The search seeks, among 11 crystals of space group P2/m, one with a formation energy of -1.987 eV/atom to within 0.100 eV/atom, calculating each candidate in turn with MACE-MPA-0 in MACE 0.3.16.

The table lists the mean nearest-neighbour distance of each candidate as obtained in earlier calculations.

| candidate | mean nearest-neighbour distance (Å) |
|---|---|
| Zr3SiO8 | 1.9774 |
| TiTaNi2Si4 | 2.4154 |
| Mg4SiSnO8 | 1.9591 |
| HfGe3O8 | 1.9334 |
| Li2GaInO4 | 2.1101 |
| BaZrAl4Si2Ge2 | 2.5895 |
| PdPt5Sn8 | 2.7445 |
| HfSn3O8 | 2.0877 |
| ScInSeS2 | 2.5958 |
| ScAlCu2O4 | 1.8946 |
| HfSi3O8 | 1.8221 |

The choice is guided by earlier results for crystals of space group P2/m, in which the formation energy is mostly higher where the mean nearest-neighbour distance is larger.

For PdPt5Sn8, the first candidate, the formation energy comes out as -0.513 eV/atom. Too high, so the search turns to a smaller mean nearest-neighbour distance, choosing TiTaNi2Si4 (2.4154 Å), which gives -0.437 eV/atom. The result for TiTaNi2Si4 moved away from the target, against the rule of thumb, so mean nearest-neighbour distance is not the only factor. To lower the result, HfGe3O8, with a smaller mean nearest-neighbour distance of 1.9334 Å, is calculated next: -2.220 eV/atom. The last two results, joined by a straight line, point to a mean nearest-neighbour distance near 1.9964 Å. Among those left, Zr3SiO8 at 1.9774 Å is closest, and it gives -3.198 eV/atom. With Zr3SiO8 the result moved away from the target, so mean nearest-neighbour distance is an imperfect guide. To raise the result, Li2GaInO4, with a larger mean nearest-neighbour distance of 2.1101 Å, is calculated next: -1.938 eV/atom. This crystal is therefore the one sought, and the search ends.